### The maximum zone-centre phonon frequency without LO shift of Li2MnCoP2 (P-4m2) as a function of biaxial strain in the (001) plane: locating a target value

Aim of this experiment: find the biaxial strain in the (001) plane that brings the maximum zone-centre phonon frequency without LO shift of Li2MnCoP2 (P-4m2) to 420.74 cm⁻¹ (tolerance 0.70 cm⁻¹). Method: PBEsol, as implemented in SIESTA 5.4.2. Keep in mind that calculations are possible at -1, -0.5, 0, +0.5 and +1 % and at no other settings.

Run 1 is made at 0 %. Result: 427.54 cm⁻¹. The result lies above the target. Since one run gives no direction, we probe at −0.5 % and get 429.31 cm⁻¹. Since the result moved away from the target, we switch sides and run at +0.5 %, which yields 422.79 cm⁻¹. A straight line through the two latest points gives about +0.81 %. We run the nearest available setting, +1 %, and get 419.08 cm⁻¹. Between +0.5 % and +1 % there is no further setting to try. Their results bracket the target of 420.74 cm⁻¹, but neither lies within the tolerance, so the search stops here. We report +1 % as the closest, with 419.08 cm⁻¹, and note that a linear interpolation places the target at about +0.78 %.